Calculations with RPBE in SIESTA are used, one candidate at a time, to find which of 9 crystals of three elements has a density of 3.8 g/cm³ to within 0.2 g/cm³.

Listed below is the mean atomic mass of each candidate, which is already known.

| candidate | structure | mean atomic mass (u) |
|---|---|---|
| CuAg2Sn | Pmmn | 99 |
| Mg3In3Ge2 | Pm | 70 |
| In3B5C | Amm2 | 46 |
| Li2Mg3Au | P-3m1 | 47 |
| Sc3AlO6 | R3 | 26 |
| Mg2HgS3 | P6_3mc | 58 |
| TiAlRu2 | Heusler | 69 |
| Ti2SiGe | C2/m | 49 |
| Mg2CdSe3 | P-3m1 | 66 |

Among crystals of three elements, a higher mean atomic mass has mostly gone with a higher density in earlier results, and the choice of candidates follows this.

A first calculation for CuAg2Sn yields 8.8 g/cm³. Too high a result points to a lower mean atomic mass, and In3B5C, at 46 u, is calculated next, yielding 5.6 g/cm³. The result is too high, so the next candidate should have a lower mean atomic mass: Sc3AlO6, at 26 u, which gives 3.8 g/cm³. This crystal is therefore the one that was sought.